### Volume per atom of K3W4O12 (Im-3m) as a function of pressure

For K3W4O12 (Im-3m), the pressure is sought at which the volume per atom equals 11.936 Å³ to within 0.040 Å³. Each run uses PBEsol in the unnamed plane-wave code. The available settings are limited to 0, 4, 8, 12 and 16 GPa.

We start at 0 GPa, which gives 12.356 Å³.

So far the value is too high. The next setting, 8 GPa, is chosen on the side indicated by the fact that pressure lowers the volume per atom, and it gives 11.959 Å³. With this result inside the tolerance, the search is complete after two runs.